My target is a strain normal to the plane of 0.343 % for Li2MnCoP2 (P-4m2), with a tolerance of 0.070 %. I vary the biaxial strain in the (001) plane and calculate each setting with PBE+rVV10L in VASP. I can only run calculations at the following settings: -1, -0.5, +0.5 and +1 %.

At -1 % I get 0.725 %. The value so far was too high. Since a crystal that is stretched in a plane usually gets thinner across it, I moved to +0.5 %, on the side this points to, and obtained -0.361 %.

The linear estimate from the last two runs is about -0.47 %. At -0.5 %, the nearest setting I can use, the result is 0.368 %. Since this is within the tolerance, no further runs were needed.